The task is to find the share of Cl replaced by Br at which the lattice parameter a of Cs3P2Cl9 (P-3m1) reaches 7.41 Å, within 0.01 Å. This is answered by calculations with r2SCAN in VASP 6.6.1. Only the settings 0, 11.1, 44.4, 77.8 and 100 % are available for the runs.

At 77.8 %, the first calculation yields 7.65 Å. This exceeds the target. To learn which way to go, a second run is made at 44.4 %, which gives 7.54 Å.

A linear estimate from the last two results places the target at about 5 %. The closest setting available, 0 %, gives 7.41 Å. This meets the target: at 0 %, the result is 7.41 Å, after three runs in total.